The question is which of the 10 crystals that contain aluminium reaches a formation energy of −0.21 eV/atom within 0.05 eV/atom. Each candidate gets its own calculation with PBEsol in VASP.

The mean atomic mass of each candidate is listed below. These values are already known.

```
candidate	mean atomic mass (u)
Ti3TaAl6Ni2 (P2/m)	50
Al2CuPt (P2/m)	78
Al5InN6 (Cm)	28
TiTa8AlC6 (P-6m2)	100
AlGa2SbN4 (P-4m2)	43
AlGa5Sb6 (Pm)	92
AlIn3Bi2P2 (R3m)	106
Sc3Al2BN6 (Cm)	24
YAl4N5 (C2/m)	27
Al2ClF5 (I4/mmm)	23
```

Earlier results on crystals that contain aluminium give a trend. Where the mean atomic mass is higher, the formation energy is mostly higher. The choice of candidate follows it.

1. The first calculation, for YAl4N5, gives −1.34 eV/atom.
2. That is too low. The next candidate has a higher mean atomic mass. It is Al2CuPt, at 78 u, and it gives −0.49 eV/atom.
3. A straight line through the last two results puts the target at a mean atomic mass of about 95 u. Of the candidates left, AlGa5Sb6 is closest, at 92 u. It gives −0.12 eV/atom.

After three runs, the search stops here. The wanted crystal should have a mean atomic mass from 78 u to 92 u. This follows from the results so far and the search rule. No remaining candidate lies in that window. The closest result was for AlGa5Sb6, with −0.12 eV/atom.